We seek the biaxial strain in the (100) plane at which the maximum zone-centre phonon frequency without LO shift of Al2In2Sb3As (Pmm2) reaches 325.58 cm⁻¹ within 0.40 cm⁻¹, using calculations with PET-OMAD-S in UPET. Runs exist for -1.6, -0.8, 0, +0.8 and +1.6 % and for no other setting.

We start at -0.8 %, which gives 323.93 cm⁻¹.

This falls short of the target, and a single point does not show which way to move. A run at -1.6 % gives 325.68 cm⁻¹.

This meets the target within tolerance, which ends the search.